### Screening crystals that contain titanium for a given elastic constant C33

Among 12 crystals that contain titanium, which one comes to an elastic constant C33 of 188.0 GPa, within 8.0 GPa? To find out, PET-MAD-S 1.6+D3(BJ) calculations are run in UPET 0.3.1, one crystal at a time.

The volume per atom of each candidate is known from earlier calculations:

| candidate | structure | volume per atom (Å³) |
|---|---|---|
| ZrHfTi2S8 | P3m1 | 20.81 |
| Ti2PdPtSiGe | P-4m2 | 16.79 |
| TiSn4Se2S8 | P3m1 | 22.79 |
| Na2TiMoO6 | R3 | 11.11 |
| TiSnS4 | P3m1 | 21.26 |
| HfTiS4 | I-4 | 26.19 |
| Li2TiMoO6 | R3 | 9.85 |
| Rb4TiPtBr12 | P-3m1 | 31.29 |
| TiSi4C5 | R3m | 10.76 |
| PbTiO3 | P4mm | 12.57 |
| TiSnSe3S | P3m1 | 23.30 |
| Zr3TiSe4S4 | P3m1 | 23.11 |

For crystals that contain titanium, earlier results suggest that volume per atom and elastic constant C33 move in opposite directions: a larger volume per atom usually means a lower elastic constant C33. This is how the candidates are chosen. First calculated: ZrHfTi2S8, giving 46.1 GPa. That is below the target, so the next candidate has a smaller volume per atom: PbTiO3, at 12.57 Å³. It gives 54.3 GPa. The result is too low. We move to a crystal with a smaller volume per atom, Li2TiMoO6 (9.85 Å³), which gives 225.0 GPa. A straight line through the last two results puts the target at a volume per atom of about 10.44 Å³. Of the crystals left, TiSi4C5 comes nearest, at 10.76 Å³, and gives 474.9 GPa. The result for TiSi4C5 moved away from the target, against the rule of thumb. So volume per atom alone does not settle it, and the search goes on. Since the value lies above the target, we take Na2TiMoO6, whose volume per atom is larger at 11.11 Å³. Its result is 187.2 GPa. This crystal is the one that was looked for, so the search stops here.